# Locating a required electronic permittivity among crystals of four elements

Find, among 12 crystals of four elements, one with an electronic permittivity of 5.4 within 0.2. Each candidate is calculated in turn with PBEsol in VASP.

Below, minimum direct gap for each candidate, taken from earlier calculations.

\begin{tabular}{lrr}
\hline
candidate & structure & minimum direct gap (eV) \\
\hline
Cd2MoSiO7 & Cm & 2.4 \\
SrMgFeH6 & F-43m & 1.4 \\
KCNO & R3m & 4.7 \\
MgZn2Cd3S6 & P3m1 & 1.4 \\
Li2GaInO4 & P2/m & 2.8 \\
YNbPb2O6 & Fm-3m & 2.2 \\
Sr2ZrTiO6 & Fm-3m & 2.4 \\
PbBiClO2 & Cmcm & 2.0 \\
MgHfB2O6 & R-3 & 5.1 \\
Sr2ScNbO6 & Fm-3m & 2.7 \\
AlGa2InP4 & Amm2 & 1.3 \\
KAsCO & R3m & 3.1 \\
\hline
\end{tabular}

Earlier results for crystals of four elements show that a larger minimum direct gap mostly goes with a lower electronic permittivity. This guides the choice.

The first candidate is Cd2MoSiO7, with an electronic permittivity of 4.2. This is too low, so a crystal with a smaller minimum direct gap comes next: SrMgFeH6, with a minimum direct gap of 1.4 eV. It gives 5.4. This is the crystal sought, found after two runs.